The formation energy should be −0.543 eV/atom, within 0.050 eV/atom. Candidates: 13 crystals that contain aluminium, calculated in turn with PBE in VASP.

From earlier calculations, the volume per atom of each candidate is known:

| candidate | structure | volume per atom (Å³) |
|---|---|---|
| TiTaAlO6 | P4_2nm | 10.60 |
| Mn6Al13Pd7 | R-3 | 14.37 |
| Al2Ga2P3N | Fmm2 | 17.92 |
| Y3Al3InSbN8 | Pm | 14.31 |
| AlIn2Sb2As | C2/m | 27.05 |
| Ba7V2Al11 | P-3m1 | 27.23 |
| Al2Ru | Pmmn | 16.77 |
| AlIn4SbAs5P | Cm | 28.64 |
| Y4Sc2AlInN8 | Pm | 12.95 |
| AlNiAg | R3m | 14.61 |
| GaAlAs2 | C222 | 23.65 |
| AlGa6As5P2 | Cm | 22.85 |
| AlRu | CsCl type | 13.54 |

Earlier results for crystals that contain aluminium show that those with a larger volume per atom mostly have a higher formation energy. This guides the choice of the next candidate.

The first candidate is Ba7V2Al11. Its formation energy comes out as −0.077 eV/atom.

To bring the value down, GaAlAs2 is chosen for its smaller volume per atom (23.65 Å³). Result: −0.415 eV/atom.

Linear estimate: target near volume per atom 22.29 Å³. AlGa6As5P2, at 22.85 Å³, is closest among those left and gives −0.384 eV/atom.

AlGa6As5P2 went the wrong way despite its volume per atom, so the volume per atom alone does not decide. Continuing. To bring the value down, Al2Ga2P3N is chosen for its smaller volume per atom (17.92 Å³). Result: −0.522 eV/atom.

The result is close enough to −0.543 eV/atom, and the search ends with this crystal.